**Searching crystals of space group P-4m2 that contain selenium for a chosen formation energy**

In this example we search 8 crystals of space group P-4m2 that contain selenium for one with a formation energy of −0.662 eV/atom, within 0.010 eV/atom. Each candidate's formation energy is calculated in turn with LDA in Quantum ESPRESSO 7.5. From earlier calculations we already know the volume per atom of each candidate:

```
candidate  volume per atom (Å³)
HgCdSe2                  27.591
Li2CrSe2                 19.427
ZnSnSe2                  27.734
CdPbSe2                  32.081
Li2NbSe2                 19.592
ZnPbSe2                  28.468
Li2TaSe2                 19.057
ZnCdSe2                  24.209
```

Earlier results for crystals of space group P-4m2 that contain selenium show that those with a larger volume per atom mostly have a higher formation energy. We use this to guide our choice.

We begin with CdPbSe2, which gives a formation energy of −0.336 eV/atom. Too high. Following the rule of thumb, we move to a smaller volume per atom and try Li2CrSe2 (19.427 Å³), which gives −0.669 eV/atom. This lies within the tolerance, so we have found our crystal after two runs.